At what pressure does the change in volume per atom of ScInO3 (P6_3/mmc) equal -1.0 % to within 0.1 %? This is determined by PET-OMat-S calculations in UPET. Only the settings 1.5, 3, 4.5 and 6 GPa can be computed.

The search begins at 6 GPa, where the value obtained is -3.7 %.

With 4.5 GPa, the next run gives -2.8 %. This setting was chosen because the first run, made at the outermost available setting, gave a value below the target, which leaves settings on one side only.

A straight line through the last two runs reaches the target at about 1.5 GPa. The nearest available setting is 1.5 GPa, which gives -1.0 %.

With this result the target of -1.0 % is reached within the tolerance, and the search stops.

Every run from the preceding description appears in the table below, in sequence.

```
pressure (GPa)  change in volume (%)
6                               -3.7
4.5                             -2.8
1.5                             -1.0
```